Which of these 8 crystals that contain caesium has a band gap of 5.4 eV, give or take 0.1 eV? One candidate at a time, AM05 calculations in Quantum ESPRESSO answer that. All calculations start from structures already relaxed with PBE. The mean atomic mass is already known for every candidate, as listed below.

```
candidate                   mean atomic mass (u)
CsPbCl3 (cubic perovskite)                 89.29
Cs2InAuBr6 (I4/mmm)                       105.70
CsPbF3 (cubic perovskite)                  79.42
Cs2InCuBr6 (I4/mmm)                        92.36
CsPbI3 (cubic perovskite)                 144.16
CsPbBr3 (cubic perovskite)                115.96
CsLiSO4 (P6_3)                             33.70
CsLiTa2O6 (R3m)                            59.77
```

Earlier results for crystals that contain caesium show that those with a higher mean atomic mass mostly have a smaller band gap, which helps guide the choice.

Starting with CsPbBr3, the result is 1.8 eV. The value falls short, so the choice falls on CsLiTa2O6, which has a lower mean atomic mass of 59.77 u. It gives 2.9 eV. To bring the value up, CsLiSO4 is next, as its mean atomic mass is lower (33.70 u). The result is 5.5 eV. Close enough: this is the crystal that was wanted.